Our goal: tune the strain along [001] under uniaxial stress until the minimum optical phonon frequency of SiC (zinc blende) comes to 792.09 cm⁻¹, to within 0.90 cm⁻¹. Each run is an LDA calculation done in Quantum ESPRESSO. The list of possible settings is short: -2.4, -1.2, +1.2 and +2.4 %. Nothing outside that list can be run.

Starting at −2.4 %, we get 803.10 cm⁻¹.

Since the first run sat at one end of the range and its value was already too high, there is only one direction left to go. So we move to +1.2 %, which gives 792.39 cm⁻¹.

That falls within the tolerance, so we are done.